**Controlling the density of Li2TaNbO6 (R3) by biaxial strain in the (0001) plane**

At what biaxial strain in the (0001) plane does the density of Li2TaNbO6 (R3) reach 5.99 g/cm³ within 0.01 g/cm³? Runs with PBEsol in VASP 6.6.1 settle this. Calculations are available only at 0, +0.8, +1.6 and +2.4 %, so the answer must be chosen from these settings.

Starting at +2.4 % gives 5.86 g/cm³.

Because stretching a crystal usually lowers its density, a value that is too low calls for a move to +1.6 %. That setting gives 5.93 g/cm³.

From a linear estimate based on the last two runs, the target should lie near +0.91 %. The run at +0.8 %, the nearest available setting, gives 5.99 g/cm³.

This meets the target of 5.99 g/cm³ within the tolerance, and no further runs are needed.